Finding the share of As replaced by P that gives Al5GaAs6 (Pmm2) a target density

Using PET-OMat-S in UPET, I searched for the share of As replaced by P that gives Al5GaAs6 (Pmm2) a density of 3.28 g/cm³, within 0.06 g/cm³. Only the settings 0, 16.7, 50, 83.3 and 100 % can be calculated here.

At 0 %, the first result is 3.84 g/cm³.

At the extreme setting used first, the computed value is too high. The remaining settings lie on a single side, and 50 % is taken next. It gives 3.26 g/cm³.

That is close enough to the target of 3.28 g/cm³, and the search ends here.

An interpolation between runs puts exactly 3.28 g/cm³ at about 48.3 %.